The question is at which shear strain between [001] and [100] the minimum direct gap of Al3AsP2 (Pmm2) reaches 1.757 eV, within 0.007 eV. Calculations with r2SCAN in GPAW 26.7.0 are used to answer it. Before these calculations, all structures had been relaxed with PBE. The accessible settings are limited to 0, +1.2, +2.4 and +3.6 %.

Starting at 0 %, the calculation returns 1.796 eV.

The opening run, at an outermost setting, returned a value above the target. All remaining candidates lie on one side of it. The search continues with +1.2 %, which gives 1.779 eV.

The last two runs define a straight line that meets the target at roughly +2.8 %. The setting +2.4 % lies closest to this. It gives 1.742 eV.

The search ends without a setting inside the tolerance. The target of 1.757 eV falls between the results for the adjacent settings +1.2 % and +2.4 %. The better of these is +2.4 %, which gives 1.742 eV. Interpolating linearly between them gives roughly +1.9 %.